To find the pressure giving TaSbO5 (Cmcm) a mean nearest-neighbour distance of 1.884 Å (tolerance 0.002 Å), a series of PBE calculations was carried out in VASP 6.6.1. The settings open to calculation are limited to 0, 1.5, 3, 4.5 and 6 GPa.

At 0 GPa, the first calculation gives 1.908 Å. At this stage the result is too high. It is known that pressure usually brings the atoms closer together, so the search moved to 3 GPa, which gave 1.892 Å. The last two runs, joined by a straight line, reach the target at approximately 4.5 GPa. The next run is therefore at 4.5 GPa, which gives 1.885 Å. This meets the target within the tolerance, so the search is complete after three runs.